In this part I wanted to find out at which strain along [0001] under uniaxial stress the volume per atom of LaYS3 (P3m1) reaches 25.533 Å³, within 0.020 Å³. To answer this I ran calculations with PBE in Quantum ESPRESSO 7.5. Only 0, +1.2, +2.4 and +3.6 % could be used as settings in my runs.

I started at 0 % and got 25.192 Å³. Because stretching a crystal usually gives it more volume, and my value was too low, I tried +1.2 % next and obtained 25.306 Å³.

A straight line through the last two runs reaches the target at about +3.6 %. The nearest setting I could use was +3.6 %, and it gave 25.535 Å³. The result is within the tolerance, which ended the search after three runs.